## Tuning the volume per atom of Al2CoRu (P4/mmm) through the share of Co replaced by Rh

This search seeks the share of Co replaced by Rh for which the volume per atom of Al2CoRu (P4/mmm) equals 12.4 Å³ within 0.1 Å³. All runs are r2SCAN calculations in the unnamed code. Only the settings 0, 33.3, 66.7 and 100 % are available for calculation.

At 33.3 %, the first run yields 12.7 Å³. The value is too high. The direction is not yet known, so a further run is made at 66.7 %. It yields 13.0 Å³. The direction was wrong. The run at 0 % on the other side gives 12.3 Å³. This result matches the target of 12.4 Å³ within the tolerance. The search ends here, after three runs.